For BN (P6_3/mmc), we searched for the biaxial strain in the (0001) plane at which the density equals 2.229 g/cm³ to within 0.010 g/cm³, using rev-vdW-DF2 as implemented in CP2K. Only the settings -3, -1.5, 0, +1.5 and +3 % are accessible in these calculations.

A first run at 0 % gives 2.294 g/cm³.

At this point the value is too high. It is known that stretching a crystal usually lowers its density. Following this, we chose +1.5 %, which gives 2.222 g/cm³. The result falls within the tolerance, which completes the search after two runs.